# Reaching a target entropy at 298 K in BaO (rock salt) by adjusting the pressure

The question here is at which pressure the entropy at 298 K of BaO (rock salt) reaches 34.71 J/(K·mol of atoms), within 0.10 J/(K·mol of atoms). We answer it with PBEsol calculations in Quantum ESPRESSO. The available settings are limited to 0, 1.5, 3 and 6 GPa.

Our first try is at 0 GPa, which gives 36.20 J/(K·mol of atoms). The value from the first run, made at one end of the range of settings, is too high. The remaining candidates all lie on one side of it. Taking 1.5 GPa next, we get 35.42 J/(K·mol of atoms). Drawing a straight line through the last two results, we expect the target near 2.9 GPa. We take the closest available setting, 3 GPa, and get 34.78 J/(K·mol of atoms). This lies within the tolerance around the target of 34.71 J/(K·mol of atoms), and the search stops after three runs.